Calculations with LDA, performed in Quantum ESPRESSO, are used to determine the strain along [001] under uniaxial stress at which SiC (zinc blende) attains a uniaxial stress of -4.10 GPa, within 0.80 GPa. The setting can take only the values -2.4, -1.2, +1.2 and +2.4 %, and no others are available for calculation.

The first run, at -2.4 %, gives -7.54 GPa. At this stage the result was too low. It is known that more stretching needs more tensile stress. Accordingly, the search moved to -1.2 %, where the calculated value was -3.86 GPa. This satisfies the tolerance. In total the search comprised two runs.